The lattice parameter a of CuSn (NiAs type) should come to 4.1224 Å, within 0.0010 Å. The question is which share of Sn replaced by In achieves this. Runs with PBEsol in the unnamed plane-wave code are used to find out. Settings are fixed in advance. They are 0, 6.25, 12.5 and 25 %, and runs are possible at these only.

The search starts at 25 %. The result is 4.1009 Å.

The first run used the setting at one end of the range. Its value was too low. Only settings on one side remain. The next run uses 6.25 %. It gives 4.1074 Å.

The last step closed part of the gap. Going further, to 0 %, gives 4.1222 Å.

The result meets the target of 4.1224 Å within the tolerance. The search stops after three runs.